### Finding the biaxial strain in the (0001) plane that gives a target density for Ag (hcp)

The aim is the biaxial strain in the (0001) plane at which Ag (hcp) has a density of 10.62 g/cm³ (tolerance 0.02 g/cm³). Runs were done with r2SCAN in VASP 6.6.1. There are no runs outside -3.6, -2.4, -1.2 and 0 %, so intermediate settings cannot be checked.

Starting at 0 % gives 10.31 g/cm³. The value so far is too low. Since stretching a crystal usually lowers its density, the next setting to try is -1.2 %, which gives 10.46 g/cm³. From a linear estimate the target lies at about -2.5 %, so next is -2.4 %, the closest available. It gives 10.61 g/cm³. This meets the target within the tolerance. Total: three runs.